Which of the crystals of space group R-3m has the wanted transverse speed of sound

We search 8 crystals of space group R-3m for a transverse speed of sound of 2.940 km/s, allowing 0.030 km/s. The candidates are calculated one after another with PBE, using SIESTA.

We begin from earlier calculations, which give the following mean nearest-neighbour distance for the candidates.

<table>
<tr><th>candidate</th><th>mean nearest-neighbour distance (Å)</th></tr>
<tr><td>CdSnS2</td><td>2.8193</td></tr>
<tr><td>LaOF</td><td>2.4722</td></tr>
<tr><td>NiO</td><td>2.0970</td></tr>
<tr><td>BaSnS2</td><td>3.0651</td></tr>
<tr><td>MgZnSe2</td><td>2.7232</td></tr>
<tr><td>NaInSe2</td><td>2.8800</td></tr>
<tr><td>SrCdF4</td><td>2.4115</td></tr>
<tr><td>KYF4</td><td>2.3222</td></tr>
</table>

The choice is guided by earlier results for crystals of space group R-3m, in which a larger mean nearest-neighbour distance mostly comes with a lower transverse speed of sound. The search starts with BaSnS2, which gives 2.375 km/s. Too low. A smaller mean nearest-neighbour distance should help, so the next candidate is LaOF, with a mean nearest-neighbour distance of 2.4722 Å. It gives 2.952 km/s. Since this result lies within the tolerance, this crystal is the one sought.